The question is which of 12 crystals of three elements comes within 0.03 mₑ of an effective electron mass of 0.25 mₑ. Calculations with PBEsol in VASP 6.6.1 check one candidate at a time.

The table lists the band gap of every candidate, taken from earlier calculations.

```
candidate,structure,band gap (eV)
SrZrO3,I4/mcm,3.683
Li2CO3,C2/c,5.014
Sr4As2O,I4/mmm,1.066
Al2GeO5,Pnma,3.719
SiGe3C4,P-43m,1.650
Ba5Se4O,I4/mmm,1.332
Na5Li3F8,I4/mmm,6.761
NbNO,P2_1/c,1.564
ZnGeO2,Pm,1.697
CsAgO,I4/mmm,1.416
GeSiC2,P-4m2,1.378
Y3Al4N7,C2/m,1.116
```

In crystals of three elements, a larger band gap usually comes with a larger effective electron mass, according to earlier results. The search relies on this. The first calculation treats ZnGeO2 and yields 0.43 mₑ. The result exceeds the target. We move to a smaller band gap and pick Sr4As2O (1.066 eV), which gives 0.24 mₑ. The value falls within the tolerance, which makes this the crystal the search looks for.